For LiAl (Fd-3m), I searched for the biaxial strain in the (001) plane that sets its mean nearest-neighbour distance to 2.7287 Å, within 0.0020 Å, using PBEsol in the unnamed code. Only the following settings could be computed: -2, -1, 0, +1 and +2 %.

At 0 %, the result is 2.7365 Å. So far the value was too high. It is well established that stretching a crystal usually moves its atoms apart, so the next setting to try was -1 %, and it gave 2.7291 Å. That result lies within the tolerance, so two runs were all it took.